# Crystals that contain indium: looking for a suitable band gap

I looked for one of 10 crystals that contain indium with a band gap of 0.79 eV within 0.10 eV, calculating the candidates one by one with PBE0 in VASP. The structures had already been relaxed with PBE before any of these calculations.

We already have the mean atomic mass for all of them, as listed here.

<table>
<tr><th>candidate</th><th>structure</th><th>mean atomic mass (u)</th></tr>
<tr><td>In4SbAs3</td><td>P-43m</td><td>100.73</td></tr>
<tr><td>GaInO3</td><td>P6_3/mmc</td><td>46.51</td></tr>
<tr><td>In4AsP3</td><td>Pm</td><td>78.39</td></tr>
<tr><td>AlIn5As4P2</td><td>Pm</td><td>80.23</td></tr>
<tr><td>Al2GaIn2Sb5</td><td>R3m</td><td>96.21</td></tr>
<tr><td>AlInSbP</td><td>Cm</td><td>73.63</td></tr>
<tr><td>GaInP2</td><td>Cm</td><td>61.62</td></tr>
<tr><td>ScInO3</td><td>P3m1</td><td>41.55</td></tr>
<tr><td>InAgSeS</td><td>I2_12_12_1</td><td>83.43</td></tr>
<tr><td>GaInO3</td><td>R32</td><td>46.51</td></tr>
</table>

Earlier results for crystals that contain indium show that those with a higher mean atomic mass mostly have a smaller band gap, and I used that to guide the choice. I started with GaInP2, which came out at 2.33 eV. Too high, so I moved to a crystal with a higher mean atomic mass, namely InAgSeS (83.43 u), which gave 1.80 eV. That is too high, so the next candidate had a higher mean atomic mass: In4SbAs3, at 100.73 u. It gave 0.80 eV. So this is the crystal in question, and the search ended after three runs.